Mean nearest-neighbour distance of LaAu (Cmcm) as a function of shear strain between [100] and [001]

Sought: the shear strain between [100] and [001] that gives LaAu (Cmcm) a mean nearest-neighbour distance of 3.030 Å, within 0.004 Å. All runs were made with PBEsol in SIESTA. No settings other than 0, +2.25, +4.5 and +6.75 % were considered in the calculations.

The search is started at 0 %, where 3.072 Å is obtained. The extreme setting used first gave too high a value. Consequently, only the settings on one side were left to be tried, and the run with +2.25 % followed, yielding 3.055 Å.

Since the target was approached but not reached, the setting is moved further, to +4.5 %. This gives 3.038 Å. The direction of the last step was correct, but the step was too small. A run at +6.75 %, further in the same direction, gives 3.020 Å. Between the neighbouring settings +4.5 % and +6.75 % the result passes through the target 3.030 Å, but neither setting gives a value within the tolerance. A straight line through the two results meets the target at about +5.5 %. The closer setting is +4.5 %, with 3.038 Å.

The following table lists every run described above, in the order of execution.

| strain (%) | mean nearest-neighbour distance (Å) |
|---|---|
| 0 | 3.072 |
| 2.25 | 3.055 |
| 4.5 | 3.038 |
| 6.75 | 3.020 |